We search for the pressure that sets the lattice parameter a of AlInTe3 (P6_3/mmc) to 4.4355 Å within 0.0090 Å. Each run uses PET-OMat-S in UPET 0.3.1. Calculations are available only at 0, 2, 4 and 6 GPa.

The first run, at 0 GPa, gives 4.6136 Å. The current result is too high. It is known that pressure usually shortens the lattice parameters. This points to 2 GPa, which yields 4.5432 Å.

The previous step helped but did not reach the target. We extend to 4 GPa, which gives 4.4880 Å. Fitting a straight line to the last two points gives roughly 5.9 GPa. The nearest setting we can use is 6 GPa. It returns 4.4392 Å. This agrees with the target within the tolerance, and the search ends.